# A crystal with the wanted minimum direct gap among crystals that contain germanium

Goal: find a crystal among 9 crystals that contain germanium with a minimum direct gap of 0.6 eV ± 0.1 eV. Each candidate gets its own PBEsol run in the unnamed code.

From earlier calculations, the formation energy of each candidate is already known:

```json
[
  {"candidate": "HfSiGe2O8 (Cmm2)", "formation energy (eV/atom)": -2.341},
  {"candidate": "SiGe5N8 (Pm)", "formation energy (eV/atom)": -0.324},
  {"candidate": "ZrSi2GeO8 (Pm)", "formation energy (eV/atom)": -2.567},
  {"candidate": "HfSi4GeN8 (Pm)", "formation energy (eV/atom)": -0.993},
  {"candidate": "SiGe2PbO8 (P3m1)", "formation energy (eV/atom)": -1.508},
  {"candidate": "Li4Cd2GeSnS8 (Pm)", "formation energy (eV/atom)": -0.875},
  {"candidate": "HfTi2GeO8 (Pm)", "formation energy (eV/atom)": -2.767},
  {"candidate": "Ge3SnTe2Se2 (Cm)", "formation energy (eV/atom)": -0.206},
  {"candidate": "Si5Ge7 (C2)", "formation energy (eV/atom)": 0.012}
]
```

Past results on crystals that contain germanium point one way. A higher formation energy usually comes with a smaller minimum direct gap, and that helps decide what to try. Candidate 1 is ZrSi2GeO8, with a minimum direct gap of 1.5 eV. The result is above the target, so the next candidate should have a higher formation energy. SiGe2PbO8 has -1.508 eV/atom and comes out at 1.3 eV. Too high. Going to a higher formation energy, I picked Li4Cd2GeSnS8 (-0.875 eV/atom), which gives 2.1 eV. Against the rule of thumb, Li4Cd2GeSnS8 moved away from the target. Formation energy is a guide, not the whole story. As the result is too high, the search moves to a higher formation energy and takes Si5Ge7 (0.012 eV/atom), which comes out at 0.6 eV. That is the one. Finished after four runs.